Here is how I searched 8 crystals of space group P-4m2 for a minimum direct gap of 1.07 eV, to within 0.06 eV. Each candidate was calculated separately with PW91 in FLEUR. I should mention that the geometries were relaxed beforehand with LDA. I already had the mean atomic mass for all of them:

| candidate | mean atomic mass (u) |
|---|---|
| Al2AsP | 40.0 |
| In2AsP | 83.9 |
| ScTaO4 | 48.3 |
| GaInP2 | 61.6 |
| GaInN2 | 53.1 |
| LuNbO4 | 55.3 |
| GaAlAs2 | 61.6 |
| Ga2AsP | 61.3 |

The choice was guided by earlier results on crystals of space group P-4m2: those with a higher mean atomic mass mostly have a smaller minimum direct gap.

For ScTaO4, my first calculation, I got 3.07 eV. The result exceeded the target, and a candidate with a higher mean atomic mass was chosen, In2AsP at 83.9 u. This gave 0.26 eV. Too low. Next I took GaInP2, whose mean atomic mass is lower (61.6 u), and got 1.08 eV. That makes this the crystal I was after, matching 1.07 eV closely enough.